The task is to find, among 10 films with (100) faces, a crystal whose ionisation energy lies within 0.100 eV of 5.274 eV. Candidates are calculated one after the other with PBEsol+D3(BJ) in GPAW. Before these calculations, the structures were relaxed with r2SCAN. Earlier calculations give the following band gap for each of the candidates.

| candidate | crystal structure | film | band gap (eV) |
|---|---|---|---|
| CsBaI3(100) | Pnma | 9.1 Å | 3.652 |
| Ga5As3P2(100) | Imm2 | 5.9 Å | 0.307 |
| Al2O3(100) | C2/m | 11.5 Å | 4.470 |
| Si5C(100) | I-4m2 | 5.4 Å, H-capped | 0.269 |
| Al3As2P(100) | I-4m2 | 10.0 Å | 0.815 |
| Ga5As4P(100) | Imm2 | 7.9 Å | 1.088 |
| B2Te5(100) | I4/m | 11.5 Å | 0.546 |
| Ge2Sn(100) | C2/m | 6.3 Å, H-capped | 0.856 |
| Al4GaP5(100) | Imm2 | 7.8 Å | 1.374 |
| GeO2(100) | rutile | 8.9 Å | 2.139 |

For films with (100) faces, earlier results indicate that the band gap and the ionisation energy tend to rise together: a larger band gap mostly means a higher ionisation energy. The choice of candidates follows this. The first candidate is Al2O3(100), and its ionisation energy comes out as 6.933 eV. The result lies above the target. The next candidate therefore has a smaller band gap: GeO2(100), at 2.139 eV, which gives 8.216 eV. With GeO2(100), the result moved in the wrong direction, so the band gap does not fully determine the outcome. The search continues from here. With the value too high, a candidate with a smaller band gap follows. Si5C(100), whose band gap is 0.269 eV, gives 4.120 eV. According to a straight line through the last two results, a band gap of about 0.796 eV should meet the target. The closest of the remaining crystals is Al3As2P(100), with 0.815 eV, which gives 5.311 eV. This is the crystal sought, since its result meets the target of 5.274 eV.